# Adjusting the share of N replaced by C to obtain a target lattice parameter a for CaN2 (I4/mmm)

Calculations with PET-OMat-S in UPET were used to establish the share of N replaced by C at which CaN2 (I4/mmm) attained a lattice parameter a of 3.692 Å, with a tolerance of 0.003 Å. The grid of settings comprised 0, 6.25, 10 and 25 % only.

The search began at 6.25 %, where the value was 3.641 Å. The value was too low. To establish which way to proceed, a second run was carried out at 0 %, with the result 3.627 Å. A linear estimate from the last two runs placed the target near 29.0 %, so the next run was made at 25 %, the closest available setting. It gave 3.694 Å. With this result inside the tolerance, the search ended.